Selecting from crystals of space group Pm-3m by mean nearest-neighbour distance

Using LDA in ABINIT, we calculate the mean nearest-neighbour distance of 12 crystals of space group Pm-3m one at a time until one reaches 2.64 Å, within 0.04 Å.

What we know beforehand is the mean atomic mass of every candidate, listed here:

<table>
<tr><th>candidate</th><th>mean atomic mass (u)</th></tr>
<tr><td>Ti3PbB</td><td>72.3</td></tr>
<tr><td>Mg3ZnO4</td><td>25.3</td></tr>
<tr><td>Mg3AsN</td><td>32.4</td></tr>
<tr><td>Sr4Te3O</td><td>93.7</td></tr>
<tr><td>Mg3PN</td><td>23.6</td></tr>
<tr><td>Ni3PtSi8</td><td>49.7</td></tr>
<tr><td>Sc3SnC</td><td>53.1</td></tr>
<tr><td>Sr3BiN</td><td>97.2</td></tr>
<tr><td>Hf3PbB</td><td>150.7</td></tr>
<tr><td>Sr4TeO3</td><td>65.8</td></tr>
<tr><td>Sn</td><td>118.7</td></tr>
<tr><td>Bi</td><td>209.0</td></tr>
</table>

To decide which candidate to try, we rely on earlier results for crystals of space group Pm-3m, in which those with a higher mean atomic mass mostly also have a larger mean nearest-neighbour distance.

Mg3PN is calculated first, and its mean nearest-neighbour distance is 2.22 Å.

The value is too low. A higher mean atomic mass should help, so we take Sr4Te3O, whose mean atomic mass is 93.7 u, and obtain 3.15 Å.

A straight line through the last two results puts the target at a mean atomic mass of about 55.3 u. Of the candidates left, Sc3SnC comes nearest with 53.1 u, and it gives 2.40 Å.

The linear estimate from the last two results is a mean atomic mass of roughly 66.1 u. Among those left, Sr4TeO3, at 65.8 u, is nearest, and its calculation gives 2.81 Å.

After four runs, the search stops without finding the crystal it was meant to find. The rule behind the search and the values obtained so far place the wanted mean atomic mass between 53.1 u and 65.8 u, but no remaining candidate has a mean atomic mass in that range. Of the crystals computed, Sr4TeO3 came closest, with 2.81 Å.